## Finding the strain along [010] under uniaxial stress that sets the volume per atom of HfTi3Si4 (Pm)

Task: find the strain along [010] under uniaxial stress at which HfTi3Si4 (Pm) has a volume per atom of 15.590 Å³, within 0.010 Å³. The runs use PBE in VASP. The choice of setting is limited to 0, +1, +2 and +3 %.

The calculation at 0 % comes first. It gives 15.519 Å³.
The current value is too low. Physics tells us that stretching a crystal usually gives it more volume. This points to +2 %, which gives 15.653 Å³.
A linear estimate from the last two runs gives about +1.1 %. The closest setting we can use is +1 %. The result is 15.585 Å³.
The value lies within the tolerance, so we stop.